The volume per atom of LiGaO2 (Pna2_1) was to be brought to 10.511 Å³, within 0.040 Å³, by choice of the share of Ga replaced by Al. The runs used r2SCAN in VASP. The set of settings was fixed in advance at 0, 25, 50, 75 and 100 %, so runs could be made at these values only.

At 0 %, the first run gave 10.764 Å³. With the first run already at the end of the available settings and its result too high, only one side was left to search. The run at 50 % followed and gave 10.393 Å³.

A straight line through the last two runs reached the target at about 34 %. The nearest setting available, 25 %, gave 10.581 Å³. The search stopped here with no setting inside the tolerance. The target, 10.511 Å³, lay between the results of the adjacent settings 25 % and 50 %, and neither was within the tolerance. Of the two, 25 % was closer, with 10.581 Å³. A straight line between the results met the target at about 34 %.